## A target formation energy among crystals of space group P-6m2

We have 16 crystals of space group P-6m2 and want the one whose formation energy is -1.6945 eV/atom, give or take 0.1000 eV/atom. Using SevenNet-0 in SevenNet, we compute the formation energy candidate by candidate. For reference, these are the mean nearest-neighbour distances of the candidates from earlier calculations.

```
candidate    mean nearest-neighbour distance (Å)
KSrCO3F                                    1.847
Au2PtIr                                    2.822
TiMo2CN2                                   2.177
ZrCo6Si3Ge3                                2.418
In3Ni8Bi                                   2.545
HfTiN2                                     2.193
LiIr6P4                                    2.396
TiCo2Ag                                    2.566
Ti2TaSiC2                                  2.232
Cr6GaBi                                    2.471
HfNbMoC                                    2.384
AlCo4Si                                    2.325
Mg2PBr                                     2.658
Ru6WMo                                     2.698
Ta2VN3                                     2.191
Lu2GaInO6                                  2.071
```

Earlier results give a guide for crystals of space group P-6m2: when the mean nearest-neighbour distance is larger, the formation energy is mostly higher as well.

First up is Ru6WMo, with a formation energy of -0.1430 eV/atom.

That is too high, so next we take a crystal with a smaller mean nearest-neighbour distance: Ti2TaSiC2, whose mean nearest-neighbour distance is 2.232 Å. It gives -0.8330 eV/atom.

Too high, so we move to a smaller mean nearest-neighbour distance and try KSrCO3F (1.847 Å), which gives -2.4683 eV/atom.

Drawing a straight line through the two latest results, we expect the target near a mean nearest-neighbour distance of 2.029 Å. We take Lu2GaInO6 (2.071 Å) and get -2.7091 eV/atom.

Lu2GaInO6 does not follow the rule of thumb, as its result lies further from the target. So the mean nearest-neighbour distance alone does not settle it, and we continue. Since the result is below the target, we pick HfTiN2, with a larger mean nearest-neighbour distance of 2.193 Å. Result: -1.7231 eV/atom.

That is within the tolerance, so the search is over.